### Selecting among crystals that contain tin by Debye temperature

The question to be answered is which of 8 crystals that contain tin has a Debye temperature of 110.5 K, within 20.0 K. The Debye temperature is calculated for one candidate at a time with LDA in VASP 6.6.1.

The table below lists the mean nearest-neighbour distance of the candidates, taken from earlier calculations.

| candidate | structure | mean nearest-neighbour distance (Å) |
|---|---|---|
| SnSiO4 | Cmmm | 1.83 |
| Ba2ZrSnO6 | Fm-3m | 2.23 |
| BaSn2PbO6 | P4/mmm | 2.20 |
| LiAuSn2 | P-3m1 | 2.70 |
| BaSrTiSnO6 | Pmmm | 2.13 |
| Cs2Sn2Br3Cl3 | Cm | 2.96 |
| SnSiO4 | I-4m2 | 1.82 |
| Cs2SnPbI6 | Pmc2_1 | 3.23 |

Among crystals that contain tin, a larger mean nearest-neighbour distance has mostly been found to go with a lower Debye temperature. The choice of candidates is guided accordingly.

The search is begun with BaSn2PbO6, for which 471.1 K is obtained. A value above the target calls for a crystal with a larger mean nearest-neighbour distance. The choice falls on Cs2SnPbI6 (3.23 Å), which yields 118.6 K. The search is concluded here, as this crystal gives the required value.